Mean nearest-neighbour distance of InAlN2 (P-4m2) as a function of pressure

For InAlN2 (P-4m2), we searched for the pressure at which the mean nearest-neighbour distance equals 1.975 Å to within 0.001 Å, using PBEsol+D3 as implemented in SIESTA. Runs could be performed only at 0, 1.5, 3 and 6 GPa.

We started at 1.5 GPa, which gives 1.968 Å.

Our value is too low. We know that pressure usually brings the atoms closer together, so the next setting to try is 0 GPa, and it yields 1.974 Å.

That result lies within the tolerance, so the search stops after two runs.